For LaP (rock salt), the aim is a maximum zone-centre phonon frequency without LO shift of 196.0 cm⁻¹, within 2.0 cm⁻¹, and the pressure needed for it is sought through calculations with PBE+rVV10L in VASP 6.6.1. Runs could be performed at 0, 2, 4 and 8 GPa and at no other settings.

Starting at 0 GPa, the value obtained is 160.7 cm⁻¹. With the first run placed at the extreme end of the range and its result too low, the search could only move in one direction. 4 GPa was therefore tried next, giving 179.4 cm⁻¹. The last two runs, joined by a straight line, point to about 7.6 GPa. The closest available setting, 8 GPa, gives 196.1 cm⁻¹. Since this is within the tolerance of the target value, the search was complete after three runs.

In the table that follows, the runs discussed above are given in chronological order.

```
pressure (GPa)  max. phonon at Γ, no LO shift (cm⁻¹)
0                                              160.7
4                                              179.4
8                                              196.1
```